For LiCl (rock salt), I searched for the biaxial strain in the (001) plane that gives an in-plane stress of -0.66 GPa within 0.10 GPa, using calculations with r2SCAN in the unnamed plane-wave code. Runs were possible only at -2, -1, +1 and +2 %, so I had to choose from these values.

For a starting point I chose -2 %. This gave -1.53 GPa.

Because more stretching needs more tensile stress, and my value was too low, I tried -1 % next and obtained -0.72 GPa.

The result is within the tolerance, which ended the search after two runs.